### Finding the thickness of a film with (010) faces that gives WSiGe (Pmmn) the wanted density of states near the Fermi level

The question is at which thickness of a film with (010) faces the density of states near the Fermi level of WSiGe (Pmmn) reaches 0.571 states/eV per atom, within 0.030 states/eV per atom. We answer it with revPBE calculations in SIESTA. Before these calculations, the crystal structures had already been relaxed with PBE. The set of possible runs is limited to 4, 8.1, 12.1 and 16.1 Å.

Our first setting is 8.1 Å, and it gives 0.693 states/eV per atom. The result is too high. To find out which direction helps, we make a second run at 12.1 Å, which comes out at 0.640 states/eV per atom. That step went the right way, but not far enough, so we go further, to 16.1 Å. It gives 0.550 states/eV per atom. This result is within the tolerance, which ends the search.

To keep track, the table below lists every run so far in the order it was carried out.

<table>
<tr><th>thickness (Å)</th><th>DOS within 0.2 eV of the Fermi level (states/eV per atom)</th></tr>
<tr><td>8.1</td><td>0.693</td></tr>
<tr><td>12.1</td><td>0.640</td></tr>
<tr><td>16.1</td><td>0.550</td></tr>
</table>